## KLuS2 (R-3m): setting the minimum optical phonon frequency by pressure

For KLuS2 (R-3m), the pressure is varied until the minimum optical phonon frequency reaches 104.6 cm⁻¹, within 0.5 cm⁻¹. Each value comes from PBEsol in SIESTA. Runs are restricted to 0, 0.5, 1 and 2 GPa, and no other settings can be requested.

A first run at 1 GPa yields 106.7 cm⁻¹.

The result lies above the target. To find the direction, a second run at 0 GPa follows, giving 102.2 cm⁻¹.

A straight line through the two latest runs hits the target near 0.53 GPa, so the next run is at 0.5 GPa. It gives 104.5 cm⁻¹.

This meets the target of 104.6 cm⁻¹ within tolerance, and the search ends after three runs in total.